Target: a minimum direct gap of 1.077 eV, within 0.100 eV, among 16 crystals of four elements. Candidates are calculated sequentially with PBEsol in the unnamed plane-wave code. Earlier calculations give the following values of formation energy for the candidates.

```
candidate     structure  formation energy (eV/atom)
TaNbP2O10            Pm                       -2.15
MgGaInO4           Imma                       -2.04
Ba3In2S3O3         Imm2                       -1.73
Zn5CdTe5Se         P3m1                       -0.41
GaInCdO4           Imma                       -1.59
HfTiPb2O6          Amm2                       -2.46
SrLi2CdSb2       Pmc2_1                       -0.66
Ca2TiSnO6         Fm-3m                       -2.67
Ba2Ti3PbO9       P4/mmm                       -2.94
Cs2Ba2Br3Cl3       Pmm2                       -2.23
ZrHfSi2O8          C222                       -2.96
GaInC3N6            R3c                        0.00
YSc2AlO6          P-6m2                       -3.28
Mg2Zn2CdSe5        Imm2                       -0.86
InPSe2S2             C2                       -0.31
KLaTiO4          P4/nmm                       -3.07
```

In earlier results for crystals of four elements, crystals whose formation energy is higher mostly have a minimum direct gap that is smaller. This trend steers the search. The calculation for SrLi2CdSb2, the first candidate, yields a minimum direct gap of 0.420 eV. The result lies below the target. We therefore move to a lower formation energy and try Ba3In2S3O3 (-1.73 eV/atom), which gives 1.040 eV. As this falls within the tolerance, the search ends with this crystal after two runs.